### Finding the pressure that gives PdS (P4_2/m) a wanted density

We want to find the pressure at which the density of PdS (P4_2/m) reaches 7.33 g/cm³, within 0.03 g/cm³. To answer this, we run calculations with PBEsol in Quantum ESPRESSO. We can only run the calculations at 0, 3, 6 and 12 GPa.

We start at 0 GPa and obtain 6.79 g/cm³. So far the result is too low. We know that pressure raises the density. This points to 3 GPa, which yields 6.93 g/cm³.

Drawing a straight line through the last two results, we place the target at about 11.6 GPa. At 12 GPa, the nearest setting we can use, the result is 7.31 g/cm³. The result falls within the tolerance, so no further run is needed.